This search covers 11 crystals that contain tin. The target is a band gap of 1.26 eV, within 0.05 eV. We run LDA in PySCF 2.15.1 for one candidate at a time. Structure relaxation was a separate step. It used another method, r2SCAN+rVV10. Below is the mean atomic mass of each candidate. These values are already known.

| candidate | mean atomic mass (u) |
|---|---|
| HfPt2SnTe8 (P2/m) | 142.3 |
| Sn8Te5S3 (Cm) | 105.2 |
| Ge4SnTe4Se (R3m) | 99.9 |
| PtSnSe2S2 (Pm) | 89.3 |
| SnO (Pmn2_1) | 67.4 |
| GeSnO4 (P-3m1) | 42.6 |
| MoSnSe4 (P2/m) | 88.4 |
| GeSnS4 (P-3m1) | 53.3 |
| SnS2 (CdI2 type) | 60.9 |
| Mo3SnSe8 (P-6m2) | 86.5 |
| SnS (P4/nmm) | 75.4 |

For crystals that contain tin, earlier results show that a higher mean atomic mass mostly goes with a smaller band gap. We use this to pick the next candidate. For GeSnO4, the first candidate, the band gap is 1.77 eV. Too high. We move to a higher mean atomic mass and choose SnO, whose mean atomic mass is 67.4 u. The result is 1.28 eV. This matches the target of 1.26 eV. The search ends here.